### Matching a wanted effective hole mass within crystals that contain silicon

Among 10 crystals that contain silicon, we look for an effective hole mass of 2.45 mₑ within 0.10 mₑ, calculating one candidate after another with mBJ in VASP. Structures used here come from earlier relaxations with PBEsol. The table lists the minimum direct gap for each candidate, taken from earlier calculations.

```
candidate	minimum direct gap (eV)
ZrSiC2 (P6_3mc)	1.20
ZrHfSiSnO8 (Pmmm)	3.09
TiSiSn2O8 (I-4m2)	3.86
Hf2SiGeO8 (Cmm2)	4.72
Si2GeSnO8 (Pm)	4.00
Cd4SiGeO8 (P3m1)	3.36
Hf2SiPbO8 (I-4m2)	3.50
Mg2SiGeO6 (R3)	6.76
Si3GeAs4SeO (P1)	1.09
Si2SnPbO8 (Imm2)	2.47
```

The choice is guided by earlier results for crystals that contain silicon: where the minimum direct gap is larger, the effective hole mass is mostly larger as well.

First, Si3GeAs4SeO: the result is 0.35 mₑ. The result falls short of the target. We move to a larger minimum direct gap and take Cd4SiGeO8 (3.36 eV), which yields 1.77 mₑ. From the last two results, a linear estimate points to a minimum direct gap of roughly 4.45 eV. Among those left, Hf2SiGeO8 is closest with 4.72 eV. It returns 2.42 mₑ. The result is close enough to 2.45 mₑ, and this crystal completes the search.